**Share of Sb replaced by P required for a given density in AlBSb2 (P-4m2)**

The aim is the share of Sb replaced by P giving AlBSb2 (P-4m2) a density of 4.94 g/cm³, within 0.10 g/cm³, found by PBEsol calculations in VASP. Results are available solely for 0, 25, 50, 75 and 100 %.

Run one, at 100 %, gives 2.64 g/cm³. Since the result at the extreme setting was already too low, the search continues on the one remaining side with 50 %, which gives 4.17 g/cm³. By a straight line through the two latest runs, the target lies at about 25 %, so 25 % is next, giving 4.64 g/cm³. A straight line through the last two runs reaches the target at about 9 %, and the nearest available setting, 0 %, gives 5.00 g/cm³. The result matches the target of 4.94 g/cm³ within the tolerance, so the search ends after four runs.